Which of these 11 crystals that contain sulfur reaches a band gap of 2.5 eV, to within 0.1 eV? Candidates were calculated one by one, G0W0@LDA in ABINIT. The input structures are r2SCAN-relaxed.

The table lists the candidates and their mean atomic mass, which is known in advance.

```
candidate     structure  mean atomic mass (u)
ZnS            wurtzite                  48.7
CdS         zinc blende                  72.2
CsLi3S2           P-3m1                  36.3
CaMgS2           P4/mmm                  32.1
KNbS3               R3m                  45.6
AlCuS2         P6_3/mmc                  38.7
AlAuS2         P6_3/mmc                  72.0
Au2S              Pn-3m                 142.0
Rb2S       antifluorite                  67.7
Ca2MgS3           P-3m1                  33.4
K3SF              Pm-3m                  33.7
```

In crystals that contain sulfur, the mean atomic mass and band gap have mostly moved in opposite directions in earlier results: a higher mean atomic mass, a smaller band gap. That is used to pick the next candidate.

1. The calculated band gap of ZnS, the first candidate, is 3.4 eV.
2. Above target, so the next candidate has a higher mean atomic mass: CdS at 72.2 u. It gives 2.1 eV.
3. A linear estimate through the last two runs gives about 65.0 u in mean atomic mass. The closest candidate not yet run is Rb2S, at 67.7 u. It gives 3.5 eV.
4. The result is too high. AlAuS2, whose mean atomic mass is 72.0 u and so higher, gives 2.5 eV.

That is close enough to 2.5 eV to be within the tolerance, so this crystal is the one sought.